# CaLi2SiO4 (I-42m): reaching a target mean nearest-neighbour distance by varying the thickness of a film with (100) faces

We want to find the thickness of a film with (100) faces at which the mean nearest-neighbour distance of CaLi2SiO4 (I-42m) reaches 1.7699 Å, within 0.0010 Å. To answer this, we run r2SCAN calculations in the unnamed plane-wave code. We are restricted here to a fixed set of settings, namely 5, 7.5, 10 and 12.6 Å.

Our starting point is 7.5 Å. There the result is 1.7820 Å.

The result exceeds the target, and we do not yet know which way to go. So we try 12.6 Å, where the value is 1.7905 Å.

Since the last change went in the wrong direction, we turn to 5 Å, on the opposite side. The result is 1.7702 Å.

That lies close enough to the target of 1.7699 Å, and the search is complete after three runs.